# Adjusting biaxial strain in the (001) plane to set the mean nearest-neighbour distance of TaWCN (Pm)

Target: a mean nearest-neighbour distance of 2.189 Å (tolerance 0.002 Å) for TaWCN (Pm), adjusted through the biaxial strain in the (001) plane. Method: PBEsol, the unnamed code. Calculations are available only at 0, +1.5, +3 and +4.5 %.

The first run, at +4.5 %, gives 2.217 Å.

The result is too high. The side of the next step is fixed by the fact that stretching a crystal usually moves its atoms apart, and the run at +1.5 % gave 2.189 Å.

This value lies within the tolerance of the target, and the search stops here.